The question here is at which thickness of a film with (001) faces the electron affinity of MgSiO3 (C2/m) reaches 3.286 eV, within 0.010 eV. It is answered with PBEsol calculations in VASP 6.6.1. Calculations for this entry are available only at 5.5, 11, 16.5 and 22.1 Å.

At 16.5 Å, the starting point, the calculation yields 3.309 eV.

The result is above what is sought. To learn which way the setting should change, a second calculation is done at 22.1 Å, which gives 3.284 eV. The value is close enough to the target of 3.286 eV, which ends the search after two runs.